# Finding the pressure that gives TaWMo2Si8 (Cmm2) a chosen lattice parameter a

I want to find the pressure at which TaWMo2Si8 (Cmm2) has a lattice parameter a of 4.5247 Å, within 0.0020 Å. For this I use PBEsol in VASP. For this question I work with the settings 0, 1.5, 3 and 6 GPa only, because those are the ones at which a run can be done.

Starting at 0 GPa, I find 4.5456 Å. The value so far is too high. Since pressure usually shortens the lattice parameters, I move to 1.5 GPa, which gives 4.5343 Å.

A straight line through the last two runs reaches the target at about 2.8 GPa. The nearest setting available is 3 GPa, which gives 4.5235 Å. This is close enough to the target of 4.5247 Å, and the search ends after three runs.